Screening crystals of space group Cm by minimum optical phonon frequency

The task is to find which of 10 crystals of space group Cm has a minimum optical phonon frequency of 54.40 cm⁻¹, to within 2.00 cm⁻¹. Calculations with PET-OMAD-S in UPET give the minimum optical phonon frequency of one candidate at a time.

The known mean atomic mass of the candidates is collected in the following table.

| candidate | mean atomic mass (u) |
|---|---|
| Al5InSb5As | 77.8 |
| SiGe9 | 68.2 |
| AlB5As3N3 | 29.0 |
| In6SbAs3P2 | 91.4 |
| Ga5In2Sb5P2 | 89.2 |
| In5Bi2AsP2 | 112.9 |
| Al4AsP3 | 34.5 |
| GaIn3Te3Se | 109.5 |
| Si5Ge5Sn2 | 61.7 |
| Si3GeSn2 | 65.7 |

Among crystals of space group Cm, a higher mean atomic mass mostly goes with a lower minimum optical phonon frequency, as earlier results show. The search uses this to pick candidates. We begin with In6SbAs3P2 and obtain 35.93 cm⁻¹. The result falls short of the target. We turn to a crystal with a lower mean atomic mass, Al5InSb5As with 77.8 u, and obtain 37.84 cm⁻¹. The value lies below the target, and Si3GeSn2, with a lower mean atomic mass of 65.7 u, comes next. The calculation yields 53.24 cm⁻¹. This crystal fits the target of 54.40 cm⁻¹, and the search concludes after three runs in total.